We searched for the pressure that brought the entropy at 298 K of PbSe (rock salt) to 47.4 J/(K·mol of atoms), within 0.3 J/(K·mol of atoms), using PET-OMAD-S calculations performed with UPET. The grid of settings comprised 0, 2, 4, 6 and 8 GPa only.

At 0 GPa, the initial calculation yielded 52.5 J/(K·mol of atoms). A value that was too high came from the first run, which used an extreme setting. The remaining settings all lay on one side, so 4 GPa was taken next, with a result of 48.8 J/(K·mol of atoms). According to a linear estimate based on the last two runs, the target lay at about 5.5 GPa. The next run was therefore made at 6 GPa, giving 47.6 J/(K·mol of atoms). This lay close enough to the target of 47.4 J/(K·mol of atoms), and the search stopped after three runs.

The following table summarizes every run carried out for this section, in chronological order.

| pressure (GPa) | entropy at 298 K (J/(K·mol of atoms)) |
|---|---|
| 0 | 52.5 |
| 4 | 48.8 |
| 6 | 47.6 |